Adjusting pressure to reach a target density for NaLaHf2O6 (Amm2)

This section describes a search for the pressure at which the calculated density of NaLaHf2O6 (Amm2) equals 7.61 g/cm³ within 0.01 g/cm³. All runs used PBE as implemented in VASP 6.6.1. Runs are available at 0, 2, 4 and 6 GPa and at no other settings.

At 0 GPa, the calculated value is 7.33 g/cm³. The current value is too low. As pressure raises the density, the appropriate next setting is 4 GPa, and this yields 7.53 g/cm³.

A linear estimate based on the last two points places the target near 5.6 GPa. We therefore ran at 6 GPa, the closest setting available, and obtained 7.62 g/cm³. With the target of 7.61 g/cm³ now matched within the tolerance, the search ends after three runs.